### Which of the crystals of space group Pmn2_1 that contain phosphorus meets the formation energy target

The question is which of 8 crystals of space group Pmn2_1 that contain phosphorus reaches a formation energy of −0.582 eV/atom, within 0.030 eV/atom. Candidates are calculated one after another using PBE in CP2K 2026.2.

For guidance, the known mean atomic mass of all candidates:

| candidate | mean atomic mass (u) |
|---|---|
| Zr2AlP | 60.10 |
| AlInAsP | 61.92 |
| Al3Ga3As4P2 | 54.31 |
| TaNbAsP | 94.94 |
| Li3PO4 | 14.47 |
| AlTlAsP | 84.31 |
| Ca6AsPN2 | 37.44 |
| Al2AsP | 39.96 |

Earlier results for crystals of space group Pmn2_1 that contain phosphorus show that those with a higher mean atomic mass mostly have a higher formation energy. This guides the choice.

The first candidate is Al3Ga3As4P2. Its formation energy comes out as −0.452 eV/atom. The value lies above the target. A lower mean atomic mass is called for, and Al2AsP, at 39.96 u, gives −0.587 eV/atom. This is the crystal sought, and the search ends.